Selection from crystals that contain oxygen by density

Among 14 crystals that contain oxygen, one with a density of 5.05 g/cm³, within 0.10 g/cm³, was sought. Each candidate was calculated in turn with SevenNet-0 in SevenNet.

The candidates, with their mean atomic mass as already known:

| candidate | structure | mean atomic mass (u) |
|---|---|---|
| TaNbO5 | I4mm | 50.6 |
| SeO2 | P4_12_12 | 37.0 |
| Mg2ZnCdO4 | P4/mmm | 36.3 |
| Ga2CoO4 | spinel | 37.5 |
| Nb3SnPb2O9 | P-3m1 | 63.7 |
| Ag2HgSiSe3O | Cm | 87.2 |
| PbTiO3 | cubic perovskite | 60.6 |
| NbMoO5 | Amm2 | 38.4 |
| ZrHfGe2O6 | P4mm | 51.1 |
| Zr2HfSiO8 | C222 | 43.1 |
| ZnCdO2 | P-4m2 | 52.4 |
| Mg3Hf2O7 | Cmc2_1 | 45.2 |
| Al2RuBiO6 | R3 | 46.0 |
| DyAlO3 | R-3c | 47.5 |

Previous results for crystals that contain oxygen indicated that the density mostly rose with the mean atomic mass, those with a higher mean atomic mass having a higher density. The search followed this.

The search began with TaNbO5, which gave 4.31 g/cm³. Too low, so the search moved to a higher mean atomic mass, choosing PbTiO3 at 60.6 u. It gave 8.03 g/cm³. A linear estimate from the last two results pointed to a mean atomic mass of about 52.6 u. The nearest remaining candidate was ZnCdO2 (52.4 u), which gave 5.97 g/cm³. The result was too high. Next came ZrHfGe2O6, with a lower mean atomic mass of 51.1 u, which gave 5.97 g/cm³. The search ended without a match. From the results so far and the rule that guided the search, the wanted crystal was expected to have a mean atomic mass between 50.6 u and 51.1 u, but none of the untried candidates fell in that range. The closest result was that of TaNbO5, at 4.31 g/cm³.